Selecting from point defects in crystals that contain indium by maximum gap near the Fermi level

Among 13 point defects in crystals that contain indium, the search is for one with a maximum gap near the Fermi level of 0.97 eV within 0.08 eV, using r2SCAN+D3(BJ) calculations in the unnamed plane-wave code, one candidate at a time. Earlier calculations give the distance to the site's neighbours of each candidate, as listed below.

```
candidate     crystal structure                      defect  mean distance to neighbours (Å)
ScAlIn2O6                 P-6m2   F-doped, cell of 30 atoms                            2.107
Y3Al2GaIn2N8                 Cm  Zr-doped, cell of 32 atoms                            2.248
In2S3                      R-3c  Te-doped, cell of 40 atoms                            2.678
Al2In2Sb3As                  Pm  Te-doped, cell of 32 atoms                            2.837
Mg2InSbN4                Pmn2_1  Ge-doped, cell of 32 atoms                            1.870
Sc7InN8                    C2/m   Y-doped, cell of 48 atoms                            2.321
AlInO3                 P6_3/mmc  Ge-doped, cell of 30 atoms                            1.917
InGaZnO4                    R3m   N-doped, cell of 28 atoms                            2.136
InBi3Se6                     Cm  Ti-doped, cell of 30 atoms                            2.679
InSe                        R3m  Lu-doped, cell of 28 atoms                            2.751
MgInAg2F7                  Imma  Tl-doped, cell of 44 atoms                            2.171
InSbS                      C2/m   O-doped, cell of 36 atoms                            2.133
GaInN2                       Cm   P-doped, cell of 36 atoms                            2.314
```

For point defects in crystals that contain indium, earlier results point to a link: a larger distance to the site's neighbours usually comes with a smaller maximum gap near the Fermi level. The search uses this as a guide.

The first candidate is Te-doped Al2In2Sb3As, with a maximum gap near the Fermi level of 0.57 eV.

With the result too low, Te-doped In2S3 is chosen for its smaller distance to the site's neighbours of 2.678 Å. It yields 1.16 eV.

Drawing a straight line through the two latest results gives a distance to the site's neighbours of about 2.729 Å. Among the remaining crystals, Lu-doped InSe (2.751 Å) is nearest, with a result of 0.98 eV.

Thus the crystal being looked for is found after three runs.